The biaxial strain in the (001) plane that brings HfNbCN (P4/mmm) to a chosen maximum zone-centre phonon frequency without LO shift

This search looks for the biaxial strain in the (001) plane that gives HfNbCN (P4/mmm) a maximum zone-centre phonon frequency without LO shift of 620 cm⁻¹, within 1 cm⁻¹. Each run is a calculation with PBEsol in VASP. Runs were possible at a fixed set of values, namely 0, +0.5, +1 and +1.5 %.

The first run, at +0.5 %, gives 606 cm⁻¹. The value is too low. One run cannot tell us the direction, so we try +1.5 % next. The result is 620 cm⁻¹. The value falls within the tolerance. With two runs, the search is complete.